Searching crystals of space group I-4 that contain sulfur for a wanted effective hole mass

The goal is to find, among 10 crystals of space group I-4 that contain sulfur, one with an effective hole mass of 1.589 mₑ to within 0.040 mₑ. We compute the effective hole mass candidate by candidate, using PBEsol in the unnamed code. Here is the band gap for every candidate, taken from earlier calculations:

| candidate | band gap (eV) |
|---|---|
| NbAsS4 | 0.32 |
| GaAgSnS4 | 1.35 |
| AlGaAu2S4 | 0.30 |
| Al2CuAgS4 | 1.63 |
| InAg2BS4 | 0.96 |
| ScAlCuAgS4 | 1.54 |
| Cd4HgS5 | 0.68 |
| Li2CuPS4 | 2.06 |
| LiAl2AgS4 | 2.68 |
| Al2CuAuS4 | 1.21 |

Because earlier results for crystals of space group I-4 that contain sulfur show a larger band gap mostly paired with a larger effective hole mass, the band gap guides which candidate to try.

The first candidate is GaAgSnS4, and it gives 0.411 mₑ. This undershoots. The search turns to LiAl2AgS4, whose band gap is larger at 2.68 eV. The result is 1.591 mₑ. That matches 1.589 mₑ, so the search ends here after two runs.